I wanted to find the pressure at which the density of LiNbO3 (R-3c) reaches 4.656 g/cm³, within 0.009 g/cm³, using PBEsol calculations in Quantum ESPRESSO. The available settings are limited to 0, 1.5, 3, 4.5 and 6 GPa, and I have no runs at any other value.

At 0 GPa, the first result was 4.638 g/cm³. The last value was too low. Because pressure raises the density, I chose 3 GPa for the next run, and it gave 4.726 g/cm³.

With the target between 0 GPa and 3 GPa, the next run was at 1.5 GPa. The result was 4.682 g/cm³. I found no setting that gives 4.656 g/cm³ within the tolerance. The settings 0 GPa and 1.5 GPa are adjacent, and their results lie on either side of the target without reaching it. Of the two, 0 GPa comes closest with 4.638 g/cm³. Interpolating linearly, the target would be reached at about 0.6 GPa.